### Determination of the pressure at which MoC (WC type) attains a specified volume per atom

The task is to find the pressure at which MoC (WC type) has a volume per atom of 10.033 Å³, to within 0.020 Å³. The answer is sought through PBEsol calculations in the unnamed plane-wave code. Results can be obtained at 0, 5, 10, 15 and 20 GPa and at no other setting.

The search begins at 0 GPa, which gives 10.154 Å³.

The search has so far produced a value that is too high. Because pressure lowers the volume per atom, it proceeds to 10 GPa, where the result is 9.898 Å³.

The straight line through the two most recent results meets the target at about 4.7 GPa. The nearest possible setting is 5 GPa, and it gives 10.022 Å³.

This falls within the tolerance of the target, so the search ends.